## Screening crystals that contain gallium by band gap

Here we search 10 crystals that contain gallium for a band gap of 5.042 eV, to within 0.060 eV. Each candidate is calculated in turn with M06-HF, using VASP. The geometries come from an earlier relaxation with HSE06.

Here is the mean atomic mass of every candidate, which is known beforehand.

| candidate | mean atomic mass (u) |
|---|---|
| Ga2Te2Se (Cc) | 95 |
| Ga2Te3 (Cc) | 104 |
| GaInAsP (Pmm2) | 73 |
| AlGa4In3As8 (Pm) | 78 |
| AlGaAsP (Pmm2) | 51 |
| Sc3AlGa4As8 (Pm) | 65 |
| Sc2AlGa4InAs8 (Pm) | 69 |
| Ga2Se3 (Cc) | 75 |
| GaBAsP (Pmm2) | 47 |
| ScAlGa4In2As8 (Pm) | 74 |

The choice is guided by a trend seen earlier for crystals that contain gallium: those with a higher mean atomic mass tend to have a larger band gap.

Candidate one is Ga2Se3, and it gives 7.202 eV. Too high, so the next pick has a lower mean atomic mass. That is GaBAsP, at 47 u, and it comes out at 5.044 eV. This is the crystal we were looking for, found after two runs.